## Selection of a crystal with a target formation energy from crystals that contain niobium

Calculations with LAK in VASP are used to identify which of 9 crystals that contain niobium has a formation energy of -0.891 eV/atom, within 0.100 eV/atom. The candidates are treated one at a time.

The table below lists the candidates together with their mean atomic masses, which are already known.

```
candidate             mean atomic mass (u)
TaNbP2O10 (P4mm)                     35.41
TiNb2AlC2 (P6_3/mmc)                 47.45
K2TaNbO6 (P4/mmm)                    44.80
NbCo2Pt (Heusler)                   101.46
NbB2 (I4_1/amd)                      38.18
TaNbCN (R3m)                         74.97
Nb2N (P-31m)                         66.61
NbPtRh2 (P4/mmm)                    123.45
TaNb2Sb (Ama2)                      122.13
```

Earlier results for crystals that contain niobium show that those with a higher mean atomic mass mostly have a higher formation energy. This guides the choice of candidates.

1. A first calculation for TaNb2Sb yields -0.274 eV/atom.
2. The result lies above the target. Moving to a lower mean atomic mass, the next candidate is NbCo2Pt, at 101.46 u, and it gives -0.245 eV/atom.
3. Contrary to expectation from the rule of thumb, the result for NbCo2Pt moved away from the target. The mean atomic mass is thus only a partial guide, and the search goes on. As the value exceeds the target, the next candidate is chosen with a lower mean atomic mass. This is Nb2N (66.61 u), which yields -1.023 eV/atom.
4. A straight line through the last two results puts the target at a mean atomic mass of about 72.52 u. TaNbCN comes nearest among those left, at 74.97 u. It gives -0.834 eV/atom.

The result matches the target of -0.891 eV/atom, so this is the crystal that was looked for.